Choosing strain along [001] under uniaxial stress to set the uniaxial stress of W5Mo3N8 (C2/m)

The aim is to find the strain along [001] under uniaxial stress at which W5Mo3N8 (C2/m) has a uniaxial stress of 8.17 GPa, to within 2.00 GPa. I use PBE in VASP. I can run calculations only at the following settings: -2.4, -1.2, +1.2 and +2.4 %.

Starting at −1.2 %, I get −7.91 GPa. So far the result is too low. Because more stretching needs more tensile stress, the next run used +1.2 %. It gives 8.21 GPa.

This meets the target within the tolerance, which ends the search after two runs. An interpolation between the runs places exactly 8.17 GPa near +1.19 %.